**Value of strain along a shortest lattice vector under uniaxial stress giving a required electron affinity for GaSe (single layer)**

For GaSe (single layer), the strain along a shortest lattice vector under uniaxial stress is varied until the electron affinity is 3.940 eV within 0.007 eV. All runs use PBE in GPAW. The settings open to calculation are -1, -0.5, 0, +0.5 and +1 %, and no others.

A first run at +0.5 % yields 4.041 eV. This is too high, and one run does not show which way to go. A second run at 0 % gives 4.007 eV. Taking the last two runs as a straight line, the target falls at about −0.99 %. The closest setting available, −1 %, yields 3.940 eV. This meets the target within the tolerance. The search ends after three runs.